Search for a prescribed substitution energy among point defects in crystals that contain molybdenum

Among 11 point defects in crystals that contain molybdenum, we seek one with a substitution energy of 3.52 eV ± 0.06 eV, computing candidates in turn with PET-OMat-S+D3(BJ) using UPET. Earlier calculations give the change in volume per atom of each candidate:

\begin{tabular}{lrrr}
\hline
candidate & crystal structure & defect & change in volume (\%) \\
\hline
CsMo3S3 & P6\_3/m & Sb-doped, cell of 28 atoms & 2.417 \\
WMo3Se7S & P3m1 & Bi-doped, cell of 36 atoms & 1.276 \\
Mo2TeSeS2 & P3m1 & I-doped, cell of 24 atoms & 0.101 \\
W2Mo2Se5S3 & P3m1 & Sc-doped, cell of 36 atoms & 0.781 \\
Mo4TeSe4S3 & Cm & Sb-doped, cell of 24 atoms & 1.112 \\
W2Mo2TeS7 & P3m1 & As-doped, cell of 36 atoms & 0.129 \\
MoSnS4 & P-6m2 & In-doped, cell of 24 atoms & -0.572 \\
WMo3Te4Se4 & P3m1 & Bi-doped, cell of 36 atoms & 0.232 \\
MoSeS & P-3m1 & Cr-doped, −3\% biaxial strain in the (0001) plane, cell of 24 atoms & -0.436 \\
MoTeSe & P-6m2 & Br-doped, cell of 24 atoms & 1.008 \\
W2Mo2Se7S & Cm & I-doped, cell of 24 atoms & 1.876 \\
\hline
\end{tabular}

Among point defects in crystals that contain molybdenum, a larger change in volume per atom has mostly gone with a higher substitution energy in earlier results, and this guides the search.

For I-doped Mo2TeSeS2, the first candidate, the substitution energy is 0.49 eV.

To raise the result, the next candidate has a larger change in volume per atom: Sb-doped CsMo3S3 at 2.417 %, yielding 3.48 eV.

This is the crystal sought, found after two runs.